## Matching a target band gap within sheets that contain hafnium

Using optB88-vdW in CP2K 2026.2, the band gap was computed candidate by candidate to find, among 12 sheets that contain hafnium, one at 1.30 eV within 0.05 eV.

Prior calculations supplied the mean nearest-neighbour distance for the candidates, which is tabulated as follows.

| candidate | form | mean nearest-neighbour distance (Å) |
|---|---|---|
| HfSeS | 3 layers | 2.5870 |
| HfSnSe2S2 | 2 layers | 2.5835 |
| HfTiTe4 | single layer | 2.8345 |
| HfSnSe4 | single layer | 2.7105 |
| HfTiS4 | single layer | 2.4676 |
| ZrHf4TiS12 | single layer | 2.5118 |
| HfSnTe4 | single layer | 2.9241 |
| HfPtSe2S2 | 2 layers | 2.4962 |
| ZrHf2S6 | 2 layers | 2.5518 |
| Hf2SnS6 | 2 layers | 2.5362 |
| ZrHfSnSe2S4 | single layer | 2.5640 |
| HfGeO3 | single layer | 2.0431 |

Among sheets that contain hafnium, a larger mean nearest-neighbour distance had mostly gone with a smaller band gap in earlier results, and this was used to select the next candidate.

The calculation for HfSnSe2S2, the first candidate, yielded 0.00 eV. The value lay below the target, and the search moved to a smaller mean nearest-neighbour distance. The candidate HfTiS4, with a mean nearest-neighbour distance of 2.4676 Å, gave 0.50 eV. To raise the result, we selected HfGeO3, whose mean nearest-neighbour distance of 2.0431 Å was smaller, and obtained 3.27 eV. The search terminated after three runs without identifying the wanted crystal. Its mean nearest-neighbour distance was constrained by the results and the guiding rule to lie between 2.0431 Å and 2.4676 Å, yet the untried candidates all lay outside this range. The result closest to it was 0.50 eV, obtained for HfTiS4.